Using PBEsol in the unnamed plane-wave code, the biaxial strain in its plane is varied until the film height of TiVSnS6 (single layer) lies within 0.01 Å of 2.98 Å. Runs are possible at -2, -1, 0, +1 and +2 % only, so the answer has to be one of these settings.

Starting at 0 %, the calculation gives 2.94 Å. A second run at +2 % is needed, because the value is too low and one point alone does not show the direction. It gives 2.88 Å. A straight line through the last two runs reaches the target at about -1.3 %. The nearest available setting is -1 %, which gives 2.98 Å. With this value inside the tolerance, the search stops after three runs.

Below, the runs are collected in the order in which they were performed.

| strain (%) | height (Å) |
|---|---|
| 0 | 2.94 |
| 2 | 2.88 |
| -1 | 2.98 |